## The density of NaLiCu2Se2 (P4mm) as a function of strain along [001] under uniaxial stress

This section reports on a search for the strain along [001] under uniaxial stress at which NaLiCu2Se2 (P4mm) attains a density of 5.074 g/cm³, with a tolerance of 0.008 g/cm³. All runs use PBEsol in VASP. Only the settings -3, -1.5, 0, +1.5 and +3 % are open to calculation in the present work.

The initial run was made at 0 % and produced 5.037 g/cm³. The value obtained so far is too low. Since stretching a crystal usually lowers its density, the next run was made at -1.5 %, which gives 5.076 g/cm³. The search is therefore complete, having required two runs in total.